We sought, among 14 crystals of space group P3m1, a crystal with a Young's modulus of 226.3 GPa, within 9.0 GPa. The Young's modulus was calculated for one candidate at a time with PET-OMat-S in UPET.

The table below gives the volume per atom of each candidate, taken from earlier calculations.

\begin{tabular}{lr}
\hline
candidate & volume per atom (Å³) \\
\hline
HfV2WN4 & 9.889 \\
Zn2Cd4Se3S3 & 25.919 \\
ZrAl2W3C2 & 14.280 \\
Mg2Cd4Se3S3 & 26.969 \\
Al3Ga3Sb5P & 28.605 \\
AgRhIr2 & 15.108 \\
Fe3Ni2Rh & 12.040 \\
Mn3Co2PtSb3 & 17.642 \\
In4B4As3PN4 & 14.969 \\
Zn3TeS2 & 23.180 \\
LaZnAuSb2 & 28.490 \\
CoPdPt & 14.178 \\
ZrCo6Si4Ge2 & 12.443 \\
Al6PN5 & 11.884 \\
\hline
\end{tabular}

For crystals of space group P3m1, earlier calculations indicate that the Young's modulus is mostly lower where the volume per atom is larger. This relation informed the order in which candidates were examined. For Zn2Cd4Se3S3, taken first, the result is 49.7 GPa. Being below the target, this result points to a smaller volume per atom. Mn3Co2PtSb3, with 17.642 Å³, was therefore calculated next and gives 113.9 GPa. This is too low, so a crystal with a smaller volume per atom was chosen next: Al6PN5, with a volume per atom of 11.884 Å³. It gives 226.6 GPa. This is the crystal sought, identified after three runs.